## Screening crystals that contain niobium by effective electron mass

The task is to pick from 12 crystals that contain niobium the one whose effective electron mass is 0.799 mₑ, to within 0.050 mₑ. Each candidate in turn is calculated with PBEsol, using the unnamed plane-wave code. Earlier calculations give the band gap of each candidate:

| candidate | band gap (eV) |
|---|---|
| Sr2LaNbO6 (Pmm2) | 2.4 |
| Sr3Nb2O8 (R-3m) | 4.2 |
| Li2Nb2N3F3 (C2) | 1.5 |
| Ca2LaNbO6 (Fm-3m) | 3.0 |
| Sr2NbBiO6 (Amm2) | 3.3 |
| LaNbPb2S5O (Pmm2) | 0.8 |
| Li2TaNbO6 (P4/m) | 2.0 |
| Na3LiNb4O12 (C2) | 3.8 |
| NbGaO4 (P2/c) | 3.1 |
| NbPb2BiO6 (Amm2) | 1.6 |
| TaNbIn2O8 (P2) | 3.4 |
| Nb2S5 (Pbam) | 0.4 |

For crystals that contain niobium, earlier results show that a larger band gap mostly goes with a larger effective electron mass. This guides the choice. We start with Sr2LaNbO6, which gives 0.546 mₑ. The value is too low. Next comes Ca2LaNbO6, whose band gap is larger, at 3.0 eV. It gives 0.572 mₑ. That is too low. So we take a crystal with a larger band gap: Sr2NbBiO6, at 3.3 eV. It gives 1.680 mₑ. With a straight line through the last two results, we expect the target near a band gap of 3.1 eV. We take NbGaO4 (3.1 eV) and get 1.049 mₑ. The search stopped after four runs without a match. The guiding rule and the results place the wanted band gap between 3.0 eV and 3.1 eV. No untried crystal lies in this interval. The closest value, 0.572 mₑ, belonged to Ca2LaNbO6.